Which pressure gives Mg4Zn3O7 (R-3m) a lattice parameter c of 51.343 Å, within 0.070 Å? We answer this with MACE-MPA-0 calculations in MACE. Here the calculation accepts only a few settings, namely 0, 2, 4 and 8 GPa.

Our first setting is 0 GPa. It gives 51.978 Å. So far the result is too high. We know that pressure usually shortens the lattice parameters. This points us to 4 GPa, and the run there gives 51.571 Å. The last two runs, joined by a straight line, put the target at about 6.2 GPa. We take 8 GPa as the nearest setting and find 51.202 Å. We find no setting within the tolerance. The results for 4 GPa and 8 GPa enclose the target, 51.343 Å, and 8 GPa lies closest at 51.202 Å. Drawing a straight line between the two, we estimate the target at about 6.5 GPa.